At which biaxial strain in the (0001) plane does the elastic constant C33 of InAlN2 (R3m) come to 299 GPa, within 5 GPa? Calculations with PBEsol in Quantum ESPRESSO 7.5 are used to answer this. The available settings are limited to -3, -1.5, 0, +1.5 and +3 %.

The first run, at 0 %, gives 345 GPa. Since the result is too high and the direction of change is unknown from one point, a run at -3 % is added. It yields 402 GPa. The linear estimate from the last two runs is about +2.4 %. The closest setting that can be run is +3 %, and it gives 296 GPa. The result lies close enough to the target of 299 GPa, so no further run is needed.